For Sc2Ge2Te5 (P-3m1), the biaxial strain in the (10-10) plane giving a volume per atom of 27.89 Å³ within 0.07 Å³ is located by calculations with rev-vdW-DF2 in VASP 6.6.1. Runs can be performed at -1.6, -0.8, 0, +0.8 and +1.6 %, and at no other setting.

Run 1 is made at +1.6 % and gives 29.23 Å³. It is known that stretching a crystal usually gives it more volume. As the value was too high, the search moved to 0 %, and the result was 28.54 Å³. From a straight line through the two latest runs, the target lies at about -1.51 %. The nearest setting available is -1.6 %. It gives 27.88 Å³. This meets the target within the tolerance. In total, three runs were needed.

The following table summarizes every run described in the text, in the sequence in which it was performed.

| strain (%) | volume per atom (Å³) |
|---|---|
| 1.6 | 29.23 |
| 0 | 28.54 |
| -1.6 | 27.88 |